Question: at which biaxial strain in the (010) plane does the mean nearest-neighbour distance of SrTaNb2C6 (Cm) reach 1.7280 Å, within 0.0006 Å? Calculations with PBE in the unnamed plane-wave code answer it. Runs are possible only at -3.6, -2.4, -1.2 and 0 %.

A run at 0 % opens the search with 1.7309 Å. The current result is too high. It is known that stretching a crystal usually moves its atoms apart. This points to −1.2 %, which gives 1.7283 Å. This meets the target of 1.7280 Å within the tolerance, and the search stops.